This search covers 12 crystals of space group P3m1. The target is a density of states near the Fermi level of 0.285 states/eV per atom, within 0.010 states/eV per atom, calculated with PW91 in Quantum ESPRESSO for one candidate at a time. Before these calculations, the structures were relaxed with PBEsol, which is not the method used here.

The mean atomic mass is already known for each candidate and is listed below.

```
candidate,mean atomic mass (u)
Hg2AsI,150.75
TaSiC2,58.26
HgPbBi2,206.44
MoSi4C5,26.83
Hg2AsCl,127.89
Si4Ge2SnC3,41.23
Nb2CN,52.96
GePb3C2,119.71
CaZn2SbAs,73.50
HgGeBi2,172.79
HgSiBi2,161.66
NbSiC2,36.25
```

Within crystals of space group P3m1, earlier data show that crystals with a higher mean atomic mass mostly also have a higher density of states near the Fermi level. This is used to direct the search.

First, GePb3C2 is calculated, giving 0.218 states/eV per atom. The value lies below the target. The next candidate has a higher mean atomic mass: Hg2AsI, at 150.75 u, which gives 0.308 states/eV per atom. The last two results, joined by a straight line, point to a mean atomic mass near 142.82 u. The closest remaining candidate, Hg2AsCl (127.89 u), gives 0.280 states/eV per atom. This crystal fulfils the requirement. No further candidates are examined.